## Finding the thickness of a film with (110) faces that gives CdO (zinc blende) the wanted band gap

The question here is what thickness of a film with (110) faces brings the band gap of CdO (zinc blende) to 0.42 eV, to within 0.02 eV. Calculations with PBEsol in GPAW answer it. For this check, the available settings are 5.4, 7.2, 9 and 10.8 Å, so the answer has to come from one of those.

Starting point 9 Å, result 0.49 eV. That's too high, and one run doesn't show which way to go, so the next is at 5.4 Å. It gives 0.77 eV.

That step went the wrong way. Trying 10.8 Å on the other side gives 0.41 eV. Good enough. The search ends here, after three runs in total.

A summary of each run follows, listed in the order it was done.

| thickness (Å) | band gap (eV) |
|---|---|
| 9 | 0.49 |
| 5.4 | 0.77 |
| 10.8 | 0.41 |